## Finding the biaxial strain in the (0001) plane that gives AlGaSbAs (P3m1) a target in-plane stress

The target here is an in-plane stress of 2.1 GPa for AlGaSbAs (P3m1), accepted within 0.2 GPa. Runs at different values of the biaxial strain in the (0001) plane are calculated with PBE in GPAW until one meets it. Only the settings -1.6, -0.8, +0.8 and +1.6 % can be computed.

At -0.8 %, the first calculation gives -1.1 GPa. Because more stretching needs more tensile stress, and the value so far is too low, the workflow moves to +0.8 %. This run gives 1.0 GPa. The last two results define a straight line that reaches the target at about +1.64 %. Since the closest setting available is +1.6 %, the next run uses it and gives 2.0 GPa. With this result inside the tolerance, the workflow stops, having used three runs in total.